The elastic constant C12 as a selection criterion for crystals that contain zinc

This experiment searches 14 crystals that contain zinc for an elastic constant C12 of 135 GPa, allowing 7 GPa either way. Each candidate is calculated separately with SevenNet-l3i5, using SevenNet.

Before the search starts, the volume per atom of the candidates is already available from earlier calculations. The values are collected here.

```
candidate    structure  volume per atom (Å³)
Zn2GePbO6           R3                11.470
Zn2CdHg3Se6       P3m1                28.293
Zn3AsP           P-6m2                20.606
Zn2AlInO5     P6_3/mmc                11.845
MgZn3Se4         Pm-3m                19.817
MgZn4Cd3O8        R-3m                11.464
CaZnCd2O4         P3m1                16.103
Zn3CdTe4         P-43m                31.191
ZnGa2PbO6        P-6m2                12.357
Zn4SiGeO8          I-4                12.205
Li2Zn2AgAu       P-6m2                16.174
ZnCd2Se3         I-4m2                27.731
ZnO             P6_3mc                12.402
Mg3Zn2Se2S3        R3m                23.388
```

Earlier results for crystals that contain zinc show that those with a larger volume per atom mostly have a lower elastic constant C12. This guides the choice of the next candidate.

We start with Zn3AsP. Its elastic constant C12 comes out as 63 GPa. The value is too low, so the search turns to a smaller volume per atom: Li2Zn2AgAu, at 16.174 Å³, gives 73 GPa. The value is too low. We move to a smaller volume per atom and take ZnO (12.402 Å³), which gives 119 GPa. The result lies below the target, which points to a smaller volume per atom. The next candidate is Zn2GePbO6, with 11.470 Å³, and it gives 139 GPa. This crystal is the one that was looked for, so the search ends here.